**Selecting a crystal by elastic constant C11 from crystals that contain indium**

Candidates come from a set of 13 crystals that contain indium, and PBEsol calculations in the unnamed plane-wave code give the elastic constant C11 of each in turn until one reaches 170 GPa, within 7 GPa. The table below collects the formation energy of the candidates from earlier calculations.

| candidate | formation energy (eV/atom) |
|---|---|
| InCuAu (half-Heusler) | 0.0254 |
| MgInNi2 (Heusler) | -0.1998 |
| Li2GaInS4 (I-4) | -1.0025 |
| In3AsP2 (I-4m2) | -0.1984 |
| AlGa2In3N6 (P3m1) | -0.3423 |
| AlInAu2O4 (R-3m) | -1.3821 |
| Sc3InN4 (R-3m) | -1.4845 |
| In3NiPd (P3m1) | -0.3375 |
| YInO3 (R3c) | -2.6013 |
| Sc3GaIn2N6 (P3m1) | -0.9544 |
| In2BP3 (P3m1) | 0.1060 |
| TmInFe2 (Heusler) | 0.1508 |
| AlIn3N4 (P3m1) | -0.2814 |

The choice follows a trend in earlier results for crystals that contain indium: where the formation energy is higher, the elastic constant C11 is mostly lower. The first candidate is InCuAu, with an elastic constant C11 of 96 GPa. The result lies below the target. We move to a lower formation energy and take AlGa2In3N6 (-0.3423 eV/atom), which yields 254 GPa. Joining the last two results by a straight line gives a formation energy of roughly -0.1468 eV/atom. We take In3AsP2 (-0.1984 eV/atom), the nearest candidate left, and obtain 110 GPa. This is too low, so the next candidate has a lower formation energy: In3NiPd, at -0.3375 eV/atom. It gives 168 GPa. With this result, the crystal matches the target, and the search finishes.